This section shows how to search a set of 8 sheets that contain selenium for an electron affinity of 3.675 eV, within 0.040 eV. The electron affinity of each candidate is calculated in turn with r2SCAN+rVV10 in the unnamed plane-wave code. For each candidate, the band gap is known from earlier calculations and is shown below.

| candidate | form | band gap (eV) |
|---|---|---|
| In2Se3 | 2 layers | 1.235 |
| AgBiP2Se6 | 2 layers | 1.776 |
| Ga3SeS2 | 2 layers | 2.306 |
| HfSe2 | 3 layers | 0.849 |
| Ag2WSe4 | 2 layers | 1.225 |
| Hf3SnSe2S6 | single layer | 0.315 |
| MoSe2 | 3 layers | 1.184 |
| Mo3Se2S4 | single layer | 1.711 |

To choose among the candidates, we can draw on earlier results for sheets that contain selenium. In these, crystals with a larger band gap mostly have a smaller electron affinity.

1. The first candidate is Ag2WSe4, with a calculated electron affinity of 4.144 eV.
2. This is too high, so we next choose a crystal with a larger band gap: AgBiP2Se6, whose band gap is 1.776 eV. It gives 3.966 eV.
3. The result lies above the target. We therefore turn to Ga3SeS2, which has a larger band gap of 2.306 eV, and obtain 3.653 eV.

This is the crystal we were looking for, and the search ends here after three runs.